I want to find the biaxial strain in the (001) plane at which MgS (rock salt) has a lattice thermal conductivity at 300 K of 10 W/(m K), within 1 W/(m K). For this, I run PET-OMat-S calculations in UPET 0.3.1. I can run the calculations only at the following settings: -1, 0, +1 and +2 %.

I start at 0 %. The result is 15 W/(m K). With the value above the target and only one run done, I probe at +1 %. The result is 13 W/(m K).

A straight line through the last two runs reaches the target at about +2.5 %. The nearest available setting is +2 %, which gives 10 W/(m K). This is close enough to 10 W/(m K), so no further run is needed.